To find where the lattice parameter c of CoSn (P6/mmm) comes to 4.3458 Å, within 0.0090 Å, we vary the share of Co replaced by Ir and calculate each setting with PBEsol in the unnamed code. We can compute the crystal only at 0, 33.3, 66.7 and 100 %.

We start at 0 % and obtain 4.1700 Å. No setting lies past the first one, and that first run gives a value that is too low. The search therefore turns to the remaining side and tries 33.3 %, which produces 4.2314 Å. Fitting a straight line to the last two runs, we expect the target at about 95 %. The run at 100 %, the nearest setting, returns 4.3407 Å. This one is within the tolerance, and the search finishes.